Among 14 sheets that contain tungsten, a crystal with an electron affinity of 5.0 eV within 0.1 eV is sought. The electron affinity is obtained for one candidate after another from PBE+D3(BJ) calculations in VASP 6.6.1. The table below lists the mean nearest-neighbour distance of each candidate, as known from earlier calculations.

| candidate | form | mean nearest-neighbour distance (Å) |
|---|---|---|
| WO2 | 2 layers | 2.05 |
| WMoS4 | single layer | 2.40 |
| Au2WS4 | 2 layers | 2.33 |
| WMoSe2S2 | 2 layers | 2.45 |
| WMo2Se6 | single layer | 2.53 |
| NbWS4 | single layer | 2.42 |
| TiWMoS6 | single layer | 2.40 |
| WMoO4 | 2 layers | 2.04 |
| WSe2 | turned 180°, Se over Se | 2.54 |
| WMoTe4 | 3 layers | 2.72 |
| Cu2WSe2S2 | 2 layers | 2.30 |
| WTeSe | 4 layers | 2.61 |
| WMoSe4 | 3 layers | 2.53 |
| WMoSe3S | 2 layers | 2.47 |

Earlier results for sheets that contain tungsten show that those with a larger mean nearest-neighbour distance mostly have a smaller electron affinity. This guides the choice of the next candidate. The search begins with Au2WS4. Its electron affinity is calculated as 4.2 eV. With the result too low, a candidate with a smaller mean nearest-neighbour distance is selected, namely WO2 at 2.05 Å. It yields 5.0 eV. This crystal matches the target of 5.0 eV within the tolerance. The search ends after two runs.